Objective: find the strain along [0001] under uniaxial stress at which the band gap of ZrSi3O8 (P3) reaches 6.888 eV, within 0.009 eV. Method: HSE06@PBE calculations in GPAW. Structural relaxation was done separately, with r2SCAN, prior to these calculations. The accessible settings are limited to -0.8, 0, +0.8 and +1.6 %.

The search starts at 0 %, which gives 6.832 eV. Since the result falls short of the target and a single point gives no direction, a probe at +1.6 % follows. It returns 6.702 eV. The last two runs, joined by a straight line, give an estimate of about −0.69 %. The next run is at −0.8 %, the nearest setting available, and gives 6.888 eV. The result meets the target of 6.888 eV within tolerance. The search ends after three runs.